This memo tracks a search on SiC (P6_3mc). The pressure is varied until the mean nearest-neighbour distance is 1.881 Å within 0.001 Å. All runs use PBE+D4 in CP2K 2026.2. Results can be obtained only for 0, 3, 6 and 9 GPa.

First run, at 3 GPa: 1.872 Å. The value so far is too low. Since pressure usually brings the atoms closer together, the next setting is 0 GPa. It gives 1.881 Å. This is within the tolerance. The search ends after two runs.